Which strain along [0001] under uniaxial stress gives SiO2 (P6_222) the wanted minimum direct gap

Search log for SiO2 (P6_222): which strain along [0001] under uniaxial stress gives a minimum direct gap of 6.42 eV, with a tolerance of 0.01 eV? Each point is an r2SCAN calculation in GPAW 26.7.0. Of all possible settings, only -1.6, -0.8, 0, +0.8 and +1.6 % can be used in a run.

Run 1, at 0 %, comes out at 6.46 eV. That is too high, and one run does not show which way to move, so a second run goes at −1.6 %. It gives 6.54 eV. A straight line through the last two runs reaches the target near +0.80 %. The nearest available setting is +0.8 %, which gives 6.42 eV. This meets the tolerance. Search finished.